Finding the biaxial strain in the (100) plane that gives TaW3S8 (Cm) a chosen density

The goal is a density of 7.670 g/cm³ for TaW3S8 (Cm), with a tolerance of 0.030 g/cm³. We vary the biaxial strain in the (100) plane and calculate each case with PBE+D3(BJ) in VASP. Runs can only be made at -2, -1, 0, +1 and +2 %.

A first calculation at -1 % gives 7.923 g/cm³.

Here the result is too high. Since stretching a crystal usually lowers its density, we can tell where to look rather than guess. The next run uses +1 %, and it yields 7.674 g/cm³. The result lies within the tolerance, so no further runs are needed.